## The biaxial strain in the (100) plane at which SiGeN2O (P2_1) attains a prescribed minimum direct gap

This section determines, by calculation with HSE06@PBE in GPAW, the biaxial strain in the (100) plane that gives SiGeN2O (P2_1) a minimum direct gap of 5.551 eV to within 0.020 eV. Before these calculations, the structures were relaxed with PBEsol. At settings other than -1, 0, +1 and +2 %, no runs could be done.

The first run, at 0 %, gives 5.413 eV. The value lies below the target. To establish the direction of change, a further run is made at -1 %, which yields 5.541 eV. With this value the tolerance is met, and the search is complete.